## Screening crystals that contain mercury for a desired volume per atom

This section searches 11 crystals that contain mercury for one whose volume per atom equals 18.5 Å³, allowing a deviation of 0.7 Å³. Each candidate is calculated separately in the unnamed plane-wave code with r2SCAN. The following table lists the known mean atomic mass of each candidate.

```
candidate           mean atomic mass (u)
Li2HgSiSe4 (I-42m)                 69.80
ZnHgSnTe3 (Imm2)                  127.91
MgHgTe2 (I-42d)                   120.02
Cu2HgSnS4 (Pmn2_1)                 71.83
HgTe (wurtzite)                   164.09
Cu2HgSiTeSeS2 (Cm)                 78.31
Ti2HgC2 (P4mm)                     64.07
Mg2Cd2HgTe5 (C2)                  111.20
Hg4GeSnSe8 (C2)                   116.10
GaCuHg2Te4 (I-4)                  130.61
ZnHgTeSe (P3m1)                   118.14
```

As earlier results for crystals that contain mercury show, those with a higher mean atomic mass mostly have a larger volume per atom as well, and this relationship informs the order in which candidates are examined.

The search begins with ZnHgSnTe3, for which the calculation gives 36.1 Å³. The result is above the target, which points to a crystal with a lower mean atomic mass. For Ti2HgC2, with a mean atomic mass of 64.07 u, the value obtained is 16.9 Å³. The straight line defined by the last two results reaches the target at a mean atomic mass of approximately 69.39 u. The next calculation is therefore made for Li2HgSiSe4, whose mean atomic mass of 69.80 u is closest, and gives 24.0 Å³. The guiding rule, applied to the results gathered so far, confines the mean atomic mass of the wanted crystal to the range from 64.07 u to 69.80 u. No candidate that remains untried lies in that range, and the search accordingly concludes after three runs. Of the crystals examined, Ti2HgC2 came closest, with 16.9 Å³.